# Finding the pressure at which MgZnSn2O6 (R3) reached the change in volume per atom we wanted

We used Quantum ESPRESSO with PBEsol to work out which pressure gave MgZnSn2O6 (R3) a change in volume per atom of -2.399 %, allowing 0.200 % either way. Only the settings 2, 4, 6 and 8 GPa are admissible for the calculations.

We started at 6 GPa and got -3.447 %. Since the result was too low and one run said nothing about the direction, the next run went at 8 GPa. It came out at -4.509 %. Joining the last two results with a straight line pointed to about 4.0 GPa for the target. The run at 4 GPa, the nearest available setting, gave -2.402 %. That was within the tolerance, so we stopped there.